**Screening crystals that contain gallium by band gap**

Calculations with HSE06@PBE in GPAW search 13 crystals that contain gallium for a band gap of 3.987 eV, within 0.100 eV, one candidate at a time. All calculations start from structures that PBEsol had already relaxed. We already know the mean atomic mass of every candidate and list it below.

| candidate | mean atomic mass (u) |
|---|---|
| GaAl3N4 (C2/m) | 25.84 |
| Ga4SbP3 (P-43m) | 61.70 |
| Ga2InAsP2 (P3m1) | 65.19 |
| LuAlGa2S6 (R3) | 53.38 |
| Ga6AsP5 (C222) | 54.01 |
| Al3GaO6 (Pm) | 24.67 |
| Ga2TeS2 (I4_1md) | 66.23 |
| AlGaIn2P4 (P-42m) | 56.28 |
| AlGa3O6 (Cm) | 33.21 |
| Y6AlGaN8 (P3m1) | 46.39 |
| GaIn3P4 (R3m) | 67.26 |
| Al2GaAs2P (Imm2) | 50.75 |
| Al2GaP2N (I-4m2) | 33.27 |

The choice follows a trend from earlier results for crystals that contain gallium: those with a higher mean atomic mass mostly have a smaller band gap.

For the first candidate, Ga4SbP3, the calculation gives 1.038 eV. Too low, so we pick a crystal with a lower mean atomic mass. The choice is GaAl3N4, at 25.84 u, which gives 4.011 eV. This matches the target of 3.987 eV, and the search stops after two runs.